# In search of the right pressure: the minimum optical phonon frequency of PbClF (P4/nmm)

At which pressure does the minimum optical phonon frequency of PbClF (P4/nmm) reach 50 cm⁻¹, within 1 cm⁻¹? Calculations with PBEsol in Quantum ESPRESSO are used to answer this question. Within this study, a crystal can be computed at 0, 2, 4 and 6 GPa only.

Starting at 0 GPa gives a value of 45 cm⁻¹. The search began at the very edge of the available settings, and that first result fell short. The next step was therefore 2 GPa, and it produced 50 cm⁻¹. The value is acceptably close to 50 cm⁻¹, and no further runs are required.